Density of SiO2 (P3_221) as a function of biaxial strain in the (0001) plane

Calculations with non-SCC DFTB in DFTB+ are used to find the biaxial strain in the (0001) plane at which the density of SiO2 (P3_221) comes to 2.652 g/cm³, allowing a deviation of 0.004 g/cm³. Only the settings -0.5, 0, +0.5 and +1 % are accessible to calculation.

The first run, at 0 %, gives 2.705 g/cm³.

The next run uses +0.5 % and gives 2.678 g/cm³. This setting was chosen because the value so far was too high, and stretching a crystal usually lowers its density.

A linear estimate from the last two results places the target near +0.98 %. The run is therefore made at +1 %, the closest setting available, and yields 2.652 g/cm³.

This value lies within the tolerance, so no further runs are needed.